Search among films with (11-20) faces for a target ionisation energy

From a set of 13 films with (11-20) faces, a crystal with an ionisation energy of 5.452 eV, allowing a deviation of 0.050 eV, is to be found. Each candidate is calculated individually in SIESTA at the RPBE level. The crystal structures used here had been relaxed beforehand with PBE.

For each candidate, the band gap obtained in earlier calculations is shown below.

| candidate | crystal structure | film | band gap (eV) |
|---|---|---|---|
| AlGaPN(11-20) | P3m1 | 8.9 Å | 0.70 |
| ZnSiN2(11-20) | P3m1 | 9.2 Å | 1.12 |
| SiGe(11-20) | P3m1 | 6.0 Å, H-capped | 1.67 |
| AlB2P3(11-20) | P3m1 | 3.4 Å | 1.53 |
| MgZn4Te5(11-20) | R3m | 8.8 Å | 2.21 |
| In2SbAs(11-20) | R3m | 9.1 Å | 0.83 |
| AlIn4As5(11-20) | R3m | 6.5 Å | 0.61 |
| Ba3SbN(11-20) | P6_3/mmc | 7.6 Å | 0.81 |
| LaGaO3(11-20) | R-3c | 8.4 Å | 2.68 |
| GaAlP2(11-20) | R3m | 7.8 Å | 1.42 |
| Ga2O3(11-20) | R-3 | 7.6 Å | 2.16 |
| GaAs(11-20) | wurtzite | 12.2 Å | 1.21 |
| Mg2ZnHgTe4(11-20) | R3m | 6.9 Å | 1.91 |

For films with (11-20) faces, it is known from earlier results that a larger band gap is mostly accompanied by a higher ionisation energy. This trend is used to select the next candidate.

The first candidate is AlIn4As5(11-20), for which an ionisation energy of 4.827 eV is obtained.

A larger band gap is sought in the next candidate because the last result lies below the target. This leads to In2SbAs(11-20), with 0.83 eV, which gives 4.566 eV.

The calculation of In2SbAs(11-20) does not follow the rule of thumb, as the result moved away from the target. Other factors besides the band gap are thus involved, and the search continues. A larger band gap is sought in the next candidate because the last result lies below the target. This leads to GaAs(11-20), with 1.21 eV, which gives 4.835 eV.

A linear estimate from the last two results places the target near a band gap of 2.08 eV. The closest remaining candidate is Ga2O3(11-20), at 2.16 eV, which yields 7.551 eV.

Drawing a straight line through the last two points, the target should sit near a band gap of 1.43 eV. GaAlP2(11-20) is nearest among those left, with 1.42 eV, and comes out at 5.428 eV.

The search ends here, since this crystal reaches the target of 5.452 eV within the tolerance after five runs.